We sought, among 11 crystals that contain cadmium, a crystal with a formation energy of -0.8945 eV/atom, within 0.0200 eV/atom. The formation energy was calculated for one candidate at a time with r2SCAN in VASP. The following table lists, for each candidate, the mean nearest-neighbour distance established in earlier calculations.

| candidate | structure | mean nearest-neighbour distance (Å) |
|---|---|---|
| Cd4HgSe5 | Imm2 | 2.6597 |
| LaCeCd3Pb3 | P-4m2 | 3.3466 |
| Cd10Te8SeS | Pm | 2.7598 |
| Zn2Cd2SnTe5 | Cc | 2.7210 |
| CdZnS2 | Cm | 2.3849 |
| InCdAgSe3 | Cm | 2.6038 |
| Mg2ZnCdHg2Te6 | Pmn2_1 | 2.7626 |
| MgCdTe2 | R3m | 2.8079 |
| Cd2HgS3 | P3m1 | 2.5531 |
| Cd3SeS2 | Imm2 | 2.5643 |
| Cd3SeS2 | P3m1 | 2.5645 |

The choice of the next candidate draws on earlier results for crystals that contain cadmium, in which a larger mean nearest-neighbour distance was mostly accompanied by a higher formation energy.

The calculation for Zn2Cd2SnTe5, the first candidate, gives -0.4199 eV/atom.

This is too high, so a crystal with a smaller mean nearest-neighbour distance was chosen next: CdZnS2, with a mean nearest-neighbour distance of 2.3849 Å. It gives -0.8821 eV/atom.

The search thus ends with this crystal, whose value agrees with the target of -0.8945 eV/atom within the tolerance.